## Screening crystals that contain tellurium by density

The question: which of 9 crystals that contain tellurium has a density of 2.293 g/cm³, within 0.100 g/cm³? The density is calculated with PET-MAD-S 1.6 in UPET, for one candidate at a time. The mean atomic mass of each candidate is known in advance. Here it is.

| candidate | mean atomic mass (u) |
|---|---|
| LiGaTe2 (P4/mmm) | 83.0 |
| GeSb2Te2Se2 (I-4m2) | 104.2 |
| Tl2CuAgTe4 (I-4) | 136.3 |
| Na6TeC (P-6m2) | 34.7 |
| HgTe (P3_221) | 164.1 |
| W2TeO9 (Cmmm) | 53.3 |
| Zn4CdTeSe4 (Imm2) | 81.7 |
| RuTeSe (Pmn2_1) | 102.5 |
| CdHgTeS (Pmm2) | 118.2 |

Earlier work on crystals that contain tellurium helps here. In those crystals, the density mostly rises as the mean atomic mass rises. So we pick candidates accordingly.

1. Tl2CuAgTe4 comes first. Its density is 6.816 g/cm³.
2. The result is above the target. We move to Na6TeC, with a lower mean atomic mass of 34.7 u. Its result is 2.305 g/cm³.

So this crystal is the one sought. We stop here.